**Reaching a target strain normal to the plane for ZnGa2CdCu2S6 (P1) by adjusting the biaxial strain in the (001) plane**

The target is a strain normal to the plane of -0.8 % for ZnGa2CdCu2S6 (P1). A deviation of up to 0.2 % is acceptable. We change the biaxial strain in the (001) plane and calculate with r2SCAN in the unnamed plane-wave code. Keep in mind that only a few settings are available. They are -2.4, -1.2, +1.2 and +2.4 %.

First we try -1.2 %. We obtain 0.8 %. The current value is too high. Here the physics helps, since a crystal that is stretched in a plane usually gets thinner across it. The next setting is therefore +2.4 %. It gives -1.5 %. A straight line through the two latest points crosses the target at roughly +1.3 %. So we go to +1.2 %, the nearest setting. This gives -0.8 %. That is what we wanted. The target of -0.8 % is reached within the tolerance, and the search ends after three runs.